Tuning the volume per atom of BaSe (rock salt) by share of Ba replaced by Pb

Target: a volume per atom of 28.496 Å³ for BaSe (rock salt), within 0.300 Å³. Calculations with PET-OMAD-S in UPET 0.3.1 search over share of Ba replaced by Pb. Runs can be made at 0, 25, 50, 75 and 100 % and at no other settings.

The first run, at 0 %, gives 35.308 Å³. The first run used the extreme setting and gave a value that is too high, so only settings on one side remain. The next is 50 %, which gives 32.057 Å³. Going further in the same direction, to 75 %, gives 30.295 Å³. Right direction, too short a step. The next run, at 100 %, gives 28.438 Å³. The result lies within tolerance, and the search is complete after four runs. By interpolation, about 99.2 % would give exactly 28.496 Å³.